# Screening crystals of space group P2/m for a given mean nearest-neighbour distance

Target: a mean nearest-neighbour distance of 2.3922 Å, within 0.0200 Å. Candidates: 10 crystals of space group P2/m. Method: PET-OMat-S+D3(BJ) in UPET 0.3.1, one candidate per run. Known beforehand for all candidates is the mean atomic mass, given here:

```
candidate    mean atomic mass (u)
TaAsBr8                        90
Bi2Sb2Te5Se                   138
TiPtS4                         62
MgCdCl4                        46
ZnCdCl4                        53
TaBiBr8                       103
LiInBi8Te14                   149
TaPBr8                         85
Al2PBrCl2                      39
TaSbBr8                        94
```

The search is guided by earlier results for crystals of space group P2/m, in which a higher mean atomic mass mostly came with a larger mean nearest-neighbour distance.

Run 1: TaSbBr8, with a mean nearest-neighbour distance of 2.5661 Å. This is too high, so the next candidate has a lower mean atomic mass: TiPtS4, with 62 u. It gives 2.4024 Å. The search ends with this crystal.